Finding the biaxial strain in the (0001) plane that gives Ru (hcp) the wanted Drude plasma energy

We look for the biaxial strain in the (0001) plane at which Ru (hcp) has a Drude plasma energy of 8.735 eV, within 0.030 eV, and run PBEsol calculations in Quantum ESPRESSO 7.5 to find it. We can run the calculations only at 0, +1, +2 and +3 %.

We start at 0 % and get 8.876 eV.

We begin at the edge of the range and get a value that is too high. This leaves one direction open, so we continue with +2 % and obtain 8.550 eV.

A straight line through the last two points meets the target at roughly +0.9 %. At +1 %, the nearest setting, we get 8.738 eV.

That is close enough to the target of 8.735 eV, and the search ends.